The question here is which pressure gives Si2GeSnC2 (Imm2) a mean nearest-neighbour distance of 2.0341 Å, within 0.0020 Å. I calculated it with LAK in VASP 6.6.1. Runs are possible at 0, 3, 6 and 9 GPa and at no other settings.

I started at 6 GPa, which gives 2.0075 Å. The result so far is too low. Since pressure usually brings the atoms closer together, I moved to 3 GPa, which gives 2.0202 Å. By a straight line through the two latest results the target lies at about -0.3 GPa. At 0 GPa, the closest available, I get 2.0343 Å. That is close enough to 2.0341 Å, so I ended the search here.